Search for a target ionisation energy among films with (11-20) faces

The aim is to identify, among 13 films with (11-20) faces, a crystal whose ionisation energy is 6.377 eV to within 0.070 eV. Candidates are calculated one after another with PBE using VASP.

The table below lists, for each candidate, the band gap obtained in earlier calculations.

| candidate | crystal structure | film | band gap (eV) |
|---|---|---|---|
| NaBiS2(11-20) | R-3m | 6.1 Å | 0.57 |
| ScAlO3(11-20) | R-3 | 10.2 Å | 3.51 |
| Zn5TeSe2S2(11-20) | R3m | 8.1 Å | 1.83 |
| Al3Ga2As5(11-20) | R3m | 6.1 Å | 0.33 |
| Zn3CdS4(11-20) | P3m1 | 7.8 Å | 2.28 |
| MgZnSe2(11-20) | R3m | 16.6 Å | 1.93 |
| CsGeBr3(11-20) | R3m | 16.0 Å | 2.05 |
| MgHg2SeS2(11-20) | P3m1 | 6.4 Å | 1.32 |
| Mg2ZnHgTe4(11-20) | R3m | 4.6 Å | 2.12 |
| AgBiAsI(11-20) | P3m1 | 8.5 Å | 0.63 |
| AlInHgO4(11-20) | R3m | 5.0 Å | 1.70 |
| Al3In2As3P2(11-20) | R3m | 4.1 Å | 1.91 |
| GaAl3N4(11-20) | R-3m | 5.8 Å | 0.27 |

For films with (11-20) faces, earlier results indicate that band gap and ionisation energy mostly rise together. Candidates with a larger band gap are therefore expected to have a higher ionisation energy.

Calculated first, NaBiS2(11-20) has an ionisation energy of 4.555 eV.

This result is too low. A crystal with a larger band gap is therefore next. This is ScAlO3(11-20), with a band gap of 3.51 eV. It gives 6.361 eV.

This value lies within the tolerance, which identifies the crystal sought. The search stops after two runs.